**Screening of crystals that contain gallium for a target band gap**

The question addressed is which of 11 crystals that contain gallium has a band gap of 3.1 eV, within 0.1 eV. The band gap is calculated one candidate at a time with RPBE in GPAW. All calculations were performed on structures previously relaxed with PBE.

Known values of the mean atomic mass are available for every candidate, as listed here.

```
candidate   structure  mean atomic mass (u)
AlGaInN3           Cm                  42.3
AlGaO3             Cm                  28.9
Nb3Ga2         P4/mbm                  83.6
Ga4Sb3P         P-43m                  84.4
AlGaCoRu         P4mm                  64.2
GaIn2BiO6          R3                  60.4
ScGaO3            R3c                  32.5
GaN         rock salt                  41.9
ScAlGaInO6         R3                  35.2
GaCu6Bi         P-6m2                  82.5
AlGa2As3       P6_3mc                  65.2
```

The selection is guided by a trend seen in earlier results for crystals that contain gallium: where the mean atomic mass is higher, the band gap is mostly smaller.

A first calculation was made for Nb3Ga2, giving 0.0 eV. To bring the result up, a candidate with a lower mean atomic mass is needed. The next calculation is for ScAlGaInO6, with a mean atomic mass of 35.2 u, and gives 3.1 eV. Since this crystal meets the target, it is taken as the result of the search, which required two runs.